The question is at which biaxial strain in the (0001) plane the in-plane stress of HfTi3NbN5 (R3m) reaches -4.946 GPa, within 0.500 GPa. Calculations with PBE in VASP 6.6.1 answer it. Calculations can be performed at -1, -0.5, +0.5 and +1 % and at no other setting.

Run 1: +0.5 %. Result: 2.323 GPa.

Status: the value is too high. Known relation: more stretching needs more tensile stress. Next setting: -1 %. Result: -4.866 GPa. The target of -4.946 GPa is met within the tolerance. The search stops here.